This part of the work searches over share of Sr replaced by Pb for SrO (rock salt) until its volume per atom matches 17.74 Å³ to within 0.03 Å³, using r2SCAN calculations in the unnamed plane-wave code. We can carry out the calculations at 0, 25, 50, 75 and 100 %, and at no other settings.

Starting from 50 %, we get 17.41 Å³. This falls short of the target, and a single run gives no direction, so we added a run at 100 %. The result is 17.73 Å³. With that inside the tolerance, we can stop. The search used two runs altogether.